**Films that contain tellurium: locating a crystal with a prescribed ionisation energy**

We searched 11 films that contain tellurium for a crystal whose ionisation energy equals 5.50 eV to within 0.04 eV, calculating one candidate at a time with PBE+D3(BJ) in GPAW 26.7.0. The geometries used here were taken from earlier relaxations with PBE. Earlier calculations had given the band gap of every candidate. These values are collected in the following table.

```
candidate         crystal structure                     film  band gap (eV)
CdTe(11-20)                wurtzite                    9.4 Å            1.6
MgCd2Te3(11-20)                P3m1                    7.0 Å            1.8
ZnTe(110)               zinc blende                    6.6 Å            1.7
Cd3TeSeS(11-20)                P3m1                    4.4 Å            2.2
Mg2TeS(10-10)                     –    7 Å, S at the surface            1.5
Zn4TeS3(10-10)                    –  13 Å, Te at the surface            0.8
ZnBeTeS(11-20)                  R3m                    5.9 Å            1.9
BiSb3Te3Se3(010)                 Cm                    8.3 Å            0.9
MgTe(10-10)                wurtzite                   16.0 Å            2.4
CdSnTe3(11-20)                  R3m                    8.8 Å            0.8
Hg3TeSe2(010)                  Imm2                   13.6 Å            0.3
```

The choice was guided by earlier results for films that contain tellurium, in which a larger band gap mostly went with a higher ionisation energy.

1. The search began with MgCd2Te3(11-20), which gave 5.41 eV.
2. The result was too low, so a crystal with a larger band gap was chosen next: ZnBeTeS(11-20), with a band gap of 1.9 eV. It gave 5.44 eV.
3. The next candidate, Cd3TeSeS(11-20), was chosen for its larger band gap of 2.2 eV, because the previous value was too low. It gave 5.68 eV.

The search ended without a match. From the results obtained and the rule that guided the search, the band gap of the wanted crystal was expected to lie between 1.9 eV and 2.2 eV, but none of the untried candidates fell in that range. The closest result was that of ZnBeTeS(11-20), at 5.44 eV.